Task: find the biaxial strain in the (001) plane at which the volume per atom of HfO2 (P2_1/c) reaches 11.156 Å³, within 0.010 Å³. Calculations with PET-OMAD-S in UPET 0.3.1 answer this. Runs are possible only at -2.25, -1.5, -0.75 and 0 %.

A first calculation at 0 % yields 11.322 Å³. The value is too high. Since stretching a crystal usually gives it more volume, the next run uses −1.5 %, which gives 11.162 Å³. That meets the target within the tolerance. The search stops here after two runs.